At which biaxial strain in the (0001) plane does the volume per atom of Zn2SeS (P3m1) come to 21.83 Å³, within 0.03 Å³? We answer this with calculations using Stillinger-Weber in LAMMPS. The settings available for the runs were 0, +0.75, +1.5 and +2.25 %, and no others.

Our first run is at 0 %, and it comes out at 21.42 Å³. The value so far is too low. Since stretching a crystal usually gives it more volume, the next setting should lie on the side that corrects this, so we try +0.75 %, which gives 21.62 Å³.

From the last two runs, a linear estimate gives about +1.54 %. We take the nearest available setting, +1.5 %, and obtain 21.82 Å³. The result is within the tolerance, so the search is complete after three runs in total.